# Target volume per atom of Mg2SiSnO6 (R3) by varying the strain along [0001] under uniaxial stress

At which strain along [0001] under uniaxial stress does the volume per atom of Mg2SiSnO6 (R3) reach 10.32 Å³, within 0.01 Å³? Calculations with PBE+D3(BJ) in the unnamed plane-wave code answer this. Runs are available only at 0, +1.2, +2.4 and +3.6 %.

A first calculation at 0 % yields 10.06 Å³. The value so far is too low. Since stretching a crystal usually gives it more volume, the next setting is +1.2 %, which gives 10.15 Å³. From a straight line through the last two runs, the estimate is +3.5 %. The run at +3.6 %, nearest to it, gives 10.32 Å³. That is within tolerance, so no further run is needed. The search took three runs.